Finding a crystal with the right mean nearest-neighbour distance among crystals that contain ruthenium

Our question: among 12 crystals that contain ruthenium, which one has a mean nearest-neighbour distance of 2.6231 Å, to within 0.0100 Å? Each candidate is calculated separately with PET-MAD-S 1.6 in UPET 0.3.1. Each candidate's mean atomic mass is known in advance and appears in the table.

```
candidate,mean atomic mass (u)
TaNb3Ru4 (Cmmm),108.0
YRu2Si2 (I4/mmm),69.4
TaRuCN (P4/mmm),77.0
Al3Ru2 (I4/mmm),56.6
TiAlRuW (F-43m),89.9
ZrRuSi (Pnma),73.5
CuRuWMo (Pmm2),111.1
RuSi (P2_13),64.6
Ta3Ru2 (P4/mmm),149.0
TiAlRu2 (Heusler),69.2
TaRuP2 (Pmm2),86.0
NbRu (CsCl type),97.0
```

Among crystals that contain ruthenium, earlier results show that the mean nearest-neighbour distance is mostly larger when the mean atomic mass is higher. This guides our choice of candidate.

Starting with Al3Ru2, we get a mean nearest-neighbour distance of 2.5441 Å. Too low. The next candidate should have a higher mean atomic mass, so we take TiAlRu2, at 69.2 u, and get 2.6214 Å. This crystal matches the target closely enough, and the search is complete.